This section searches for the biaxial strain in the (001) plane at which KNaVF6 (F-43m) has a strain normal to the plane of 0.406 %, within 0.090 %. The runs use PBEsol in GPAW. At present, the runs are limited to -2, -1, +1 and +2 %.

Starting at +1 % gives a value of −0.388 %. So far the result is too low, and a crystal that is stretched in a plane usually gets thinner across it. This points to −2 % as the next setting. It gives 0.962 %.

A straight line through the last two runs reaches the target at about −0.8 %. The nearest available setting is −1 %, which gives 0.469 %. With the target of 0.406 % met within the tolerance, the search ends.